Calculations with PW91, run in FLEUR, are made one candidate at a time to find which of 11 crystals that contain lead reaches a minimum direct gap of 0.49 eV, within 0.09 eV. Structural relaxation was done beforehand, with PBE. The known values of the mean atomic mass for all candidates are as follows.

```
candidate          structure  mean atomic mass (u)
Pb5Te4S               I4/mmm                157.85
CaPbSe2               P4/mmm                101.31
PbF2                fluorite                 81.73
SnPbTeSe                 R3m                133.12
MnPbSe2             I4_1/amd                105.02
CsPbBr3     cubic perovskite                115.96
PbZrO3      cubic perovskite                 69.28
Ba2HfPbO6             P4/mmm                 75.63
BaSn2PbO6             P4/mmm                 67.79
CsPbI3      cubic perovskite                144.16
SrZr3Pb2O9            P4/mmm                 61.31
```

For crystals that contain lead, earlier results suggest that the mean atomic mass and the minimum direct gap tend to move in opposite directions. Candidates with a higher mean atomic mass are therefore expected to have a smaller minimum direct gap. The search begins with CsPbI3. Its minimum direct gap is 1.49 eV. This is too high, so a crystal with a higher mean atomic mass is tried next: Pb5Te4S, whose mean atomic mass is 157.85 u. It gives 0.50 eV. With this result, the search has found its crystal after two runs.